Search over 8 crystals of space group P6_3/m for a band gap of 1.6 eV, within 0.2 eV. Method: HSE06@PBE. Program: GPAW 26.7.0. One candidate per run. Relaxation of the structures was done earlier, with PBE.

Candidates and their known mean atomic mass:

```
candidate  mean atomic mass (u)
Sr3AlN3                      47
SiP2O7                       20
Si3N4                        20
Li2CO3                       12
SiSb2O7                      38
LaCl3                        61
Sr3GaN3                      54
SiAs2O7                      29
```

For crystals of space group P6_3/m, earlier results indicate that the band gap is mostly smaller where the mean atomic mass is higher. The search uses this to decide which candidate to try.

First candidate: Li2CO3, with 7.1 eV. Too high. Next is a crystal with a higher mean atomic mass, Sr3AlN3 at 47 u. Result: 1.4 eV. This is the crystal searched for. The search ends.